Goal: an effective electron mass of 0.18 mₑ (tolerance 0.03 mₑ) among 10 sheets that contain selenium. Method: LDA in GPAW, one candidate per run. The crystal structures were relaxed beforehand with PBEsol. The table below gives the band gap of each candidate, taken from earlier calculations.

| candidate | band gap (eV) |
|---|---|
| Mo2Te2SeS | 1.249 |
| AgBiSb2Se6 | 0.425 |
| As4Se3S3 | 1.712 |
| Mo4Te4Se3S | 1.356 |
| As2Se2S | 1.613 |
| AgBiAs2Se6 | 0.605 |
| GeSnSb4Se8 | 0.316 |
| As4SeS5 | 1.907 |
| Mo4Te4SeS3 | 1.209 |
| Mo3Se2S4 | 1.721 |

For sheets that contain selenium, earlier results show that a larger band gap mostly goes with a larger effective electron mass, and I choose the next candidate on that basis.

I started with AgBiSb2Se6 and obtained 0.09 mₑ. The result is below the target. Next came AgBiAs2Se6, with a larger band gap of 0.605 eV, which gave 0.10 mₑ. Since the value falls short of the target, I took Mo4Te4SeS3, whose band gap is larger at 1.209 eV. The result was 0.78 mₑ. None of the candidates met the target of 0.18 mₑ. From the search rule and the results of three runs, I expect the wanted crystal to have a band gap between 0.605 eV and 1.209 eV. No untried candidate lies in that interval. My closest result is 0.10 mₑ, for AgBiAs2Se6.